## A target density among crystals of two elements

I wanted one of 10 crystals of two elements with a density of 6.45 g/cm³, within 0.40 g/cm³. The candidates were calculated one by one with WC in SIESTA 5.4.2.

For each candidate, the mean atomic mass is already available:

```
candidate  structure  mean atomic mass (u)
MgH2        fluorite                   8.8
NiCu            Cmmm                  61.1
HfSn           P2_13                 148.6
CaCd2           Imma                  88.3
Au7Pd           Cmmm                 185.7
Al3Hg          P-6m2                  70.4
Al3Ag           C2/m                  47.2
Al3Ag          P-6m2                  47.2
MgH2            Pnma                   8.8
TiB2          P6/mmm                  23.2
```

What helps here is that, in earlier results for crystals of two elements, a higher mean atomic mass has mostly come with a higher density. So the mean atomic mass can guide which one to check.

I started with Al3Ag (C2/m), which gives 4.77 g/cm³. Since the result is below the target, I picked a crystal with a higher mean atomic mass, Al3Hg with 70.4 u, and got 6.63 g/cm³. It's within the tolerance, so this is the one. Total: two runs.